## Which of the crystals of space group Cmmm that contain palladium has the formation energy we need

Among 11 crystals of space group Cmmm that contain palladium, the aim was to find one whose formation energy is -0.179 eV/atom, give or take 0.040 eV/atom. Each candidate was calculated in turn with PBE+U, using VASP.

Earlier calculations already give us the volume per atom for every candidate, listed here:

```
candidate      volume per atom (Å³)
Gd2In16Pd4Pt3                 22.58
Rb4MnPd3F12                   16.29
EuPdSi3                       19.40
GdTbCd8Pd2                    22.56
Eu2In16Pd2Pt5                 22.96
Gd11Zn9Pd4                    23.02
GdAl3Pd                       20.37
MnPdPt2O6                     11.73
Li9Nd7Gd4Pd4                  25.92
NiPdPt2O6                     11.41
Gd3Ni11Pd2B2                  13.58
```

Past results for crystals of space group Cmmm that contain palladium show the volume per atom and formation energy rising together for the most part, with a larger volume per atom generally meaning a higher formation energy. That shaped the order of the search.

I started with Rb4MnPd3F12, which came out at -2.351 eV/atom. With the result too low, I turned to Li9Nd7Gd4Pd4, which has a larger volume per atom (25.92 Å³), and obtained -0.159 eV/atom. So this is the crystal in question, and the search ended after two runs.